A volume per atom of 27.078 Å³ is wanted, within 0.800 Å³. The candidates are 12 crystals that contain indium. Each is calculated in turn, with PBE in GPAW 26.7.0.

The mean atomic mass of each candidate is available beforehand. It is shown here.

| candidate | mean atomic mass (u) |
|---|---|
| GaInTeSe (C2) | 98 |
| In2TeS2 (C2) | 84 |
| Al3In2As5 (R3m) | 69 |
| AlInAg2Te4 (I-4) | 108 |
| Ga2InSb2As (Imm2) | 95 |
| ScAl2InN4 (Aem2) | 34 |
| GaInSb2 (P-4m2) | 107 |
| Al3InN4 (P3m1) | 31 |
| In2Se3 (R-3c) | 93 |
| InAu (CsCl type) | 156 |
| Zr2Al3In3 (P-4m2) | 76 |
| In2TeS (P4/mmm) | 97 |

Among crystals that contain indium, a higher mean atomic mass has mostly been found together with a larger volume per atom. The choice of candidates is guided by this.

The search begins with Zr2Al3In3. It gives 19.991 Å³. Too low a value is found. Next comes AlInAg2Te4, whose mean atomic mass is higher, at 108 u. The result is 32.997 Å³. A linear estimate points to a mean atomic mass of about 93 u. Among the remaining crystals, In2Se3 is closest (93 u). For it, 26.584 Å³ is found. The target of 27.078 Å³ is met by this crystal. The search stops here.